## Finding the strain along [001] under uniaxial stress that gives SnO2 (I4/m) a chosen volume per atom

This section searches for the strain along [001] under uniaxial stress that brings the volume per atom of SnO2 (I4/m) to 15.71 Å³, to within 0.01 Å³, using PBE calculations in VASP. Runs are possible at -1.6, -0.8, 0, +0.8 and +1.6 %, and not at any setting in between.

The first run, at -1.6 %, gives 15.66 Å³. It is known that stretching a crystal usually gives it more volume. As the value obtained so far is too low, the search moves to 0 %, and the result there is 15.75 Å³. The last two results, joined by a straight line, reach the target at about -0.71 %. A run at -0.8 %, the nearest setting, gives 15.71 Å³. Since this falls within the tolerance, the search is complete after three runs.